Which of 12 crystals that contain lithium has a minimum direct gap of 2.7 eV, within 0.2 eV? I calculated the minimum direct gap with mBJ in VASP 6.6.1, one candidate at a time. The structures themselves come from an earlier relaxation with PBEsol.

Here is the mean atomic mass of each candidate, known in advance:

| candidate | mean atomic mass (u) |
|---|---|
| Li2NbAsO6 (R3) | 27.77 |
| LiNO3 (R-3c) | 13.79 |
| LiBeAs (P4/nmm) | 30.29 |
| Li4Ti2SiGeO10 (P-4m2) | 21.34 |
| NaLiP2Se4 (Cm) | 50.97 |
| NaLiZrMoO6 (R3) | 31.31 |
| K3LiGe4 (Pnma) | 51.84 |
| Li4Zr2SiGeO10 (P-4m2) | 26.16 |
| LiVF3 (R-3) | 22.98 |
| CsLiNb2O6 (R32) | 42.17 |
| LiSb3O8 (P2_1/c) | 41.68 |
| LiTaO3 (R-3) | 47.18 |

For crystals that contain lithium, earlier results show a clear tendency: a higher mean atomic mass mostly comes with a smaller minimum direct gap. I let this guide the choice.

The first candidate is Li4Ti2SiGeO10, and its minimum direct gap comes out as 5.0 eV.

That is too high, so next comes a crystal with a higher mean atomic mass: LiSb3O8, with 41.68 u. It gives 2.7 eV.

With this, the search is over: this crystal is the one I was after.